This section identifies which of 14 films with (11-20) faces reaches an ionisation energy of 6.2 eV to within 0.1 eV. Each candidate is calculated in turn with r2SCAN in VASP. Values of band gap for all candidates, known from earlier calculations, are collected in the table below.

| candidate | crystal structure | film | band gap (eV) |
|---|---|---|---|
| Pb5Se2S3(11-20) | R-3m | 4.2 Å | 1.9 |
| KClO3(11-20) | R3m | 17.1 Å | 5.7 |
| ZnSe(11-20) | wurtzite | 8.1 Å | 2.7 |
| GaAgO2(11-20) | R-3m | 6.0 Å | 1.2 |
| LaSeF(11-20) | P6_3/mmc | 4.2 Å | 2.3 |
| AlInP2(11-20) | R3m | 4.0 Å | 2.4 |
| ScCuTe2(11-20) | P3m1 | 6.4 Å | 0.7 |
| GaBN2(11-20) | P3m1 | 5.7 Å | 2.2 |
| BaAgAs(11-20) | P6_3/mmc | 9.1 Å | 0.7 |
| AlGaInAs3(11-20) | P3m1 | 6.2 Å | 0.7 |
| CdPbSeS(11-20) | R3m | 8.1 Å | 1.9 |
| CaCN2(11-20) | R-3m | 7.4 Å | 3.4 |
| GeSnTeSe(11-20) | R3m | 8.4 Å | 1.0 |
| InBSb2(11-20) | P3m1 | 6.1 Å | 0.2 |

Earlier results for films with (11-20) faces show that those with a larger band gap mostly have a higher ionisation energy. This guides the choice of candidates.

As the first candidate, GaAgO2(11-20) has an ionisation energy of 5.5 eV. To raise the result, we select LaSeF(11-20), with a larger band gap of 2.3 eV. Its value is 6.2 eV. The search is thus complete after two runs, with this crystal as the result.